Among 12 crystals that contain scandium, the one sought has a volume per atom of 23.48 Å³, allowing 0.80 Å³. Its volume per atom is obtained candidate by candidate with rev-vdW-DF2 in VASP 6.6.1. Below, the candidates appear with their mean atomic mass, which is known in advance.

| candidate | structure | mean atomic mass (u) |
|---|---|---|
| Sc2Te2S | R-3m | 75.4 |
| Sc2Te2Se | R-3m | 84.8 |
| Sc2Ge2Te5 | P3m1 | 97.0 |
| ScTlSe2 | R-3m | 101.8 |
| ScGeBi3Te7 | P3m1 | 136.5 |
| ScBiSb2Te6 | R3m | 126.3 |
| ScGaGe2S5 | P3m1 | 46.7 |
| Sc2CoIrO6 | P4mm | 43.7 |
| Sc3GaN4 | Pmmm | 32.6 |
| ScInSbI | P-6m2 | 102.1 |
| Sc2GeSb2Te7 | P3m1 | 108.3 |
| Sc6Al2O | Fm-3m | 37.7 |

Among crystals that contain scandium, a higher mean atomic mass has mostly gone with a larger volume per atom in earlier results, and the search uses this to choose.

1. Starting with Sc2Te2Se gives 26.93 Å³.
2. Too high a value calls for a lower mean atomic mass. The candidate Sc2Te2S, with 75.4 u, is calculated next and gives 25.25 Å³.
3. With the result too high, ScGaGe2S5 is chosen for its lower mean atomic mass of 46.7 u. It returns 19.91 Å³.

No match was found. Judging by the results gathered and the rule used to steer the search, the expected mean atomic mass lies between 46.7 u and 75.4 u, but none of the candidates not yet tried falls within it. Of the crystals computed, Sc2Te2S came closest, at 25.25 Å³.